The aim is to find the pressure at which the basal-plane phonon-limited electron mobility at 300 K of AlH3 (R-3c) equals 465 cm²/(V s) to within 10 cm²/(V s). I use PBEsol calculations carried out with Quantum ESPRESSO. The mobility also draws on other calculations: HSE06 bands from VASP, and GGA electron–phonon couplings from Quantum ESPRESSO. For this question I was limited to 0, 5, 10, 15 and 20 GPa.

The initial run at 5 GPa gives a value of 323 cm²/(V s). Since the result is too low and one run does not indicate the direction, I add a run at 10 GPa, which gives 235 cm²/(V s). A linear estimate from the last two points gives about -3.1 GPa. I therefore run at 0 GPa, the nearest available setting, and get 463 cm²/(V s). This is close enough to 465 cm²/(V s) to meet the tolerance, and I stopped there.